Among 11 crystals that contain oxygen, one with a band gap of 5.9 eV, within 0.1 eV, is sought. Calculations with PBE+D3(BJ) in GPAW are run one candidate at a time. These calculations start from structures relaxed with a different method, PBEsol. The table below gives the mean atomic mass of each candidate, which is already known.

| candidate | mean atomic mass (u) |
|---|---|
| MgCdO2 (P4/mmm) | 42.18 |
| SiO2 (I4_1/amd) | 20.03 |
| CdO (wurtzite) | 64.20 |
| LiBiO3 (R-3c) | 52.78 |
| SiGe2SnO8 (Immm) | 35.00 |
| SrBiIO2 (Cmcm) | 91.10 |
| GaAsO4 (P3_121) | 34.77 |
| MgZnGe2O6 (R3) | 33.09 |
| MgGeO3 (R-3c) | 28.99 |
| Mg2ZnO3 (Pmmm) | 27.00 |
| Mg2GeH2O5 (Imm2) | 20.33 |

For crystals that contain oxygen, earlier results link the mean atomic mass and the band gap. A higher mean atomic mass mostly means a smaller band gap. The choice of candidates follows this rule.

First, LiBiO3 is calculated. The result is 0.6 eV. The result is below the target. The next choice is SiO2, with a lower mean atomic mass of 20.03 u. It gives 5.9 eV. This matches the target of 5.9 eV. The search stops with this crystal.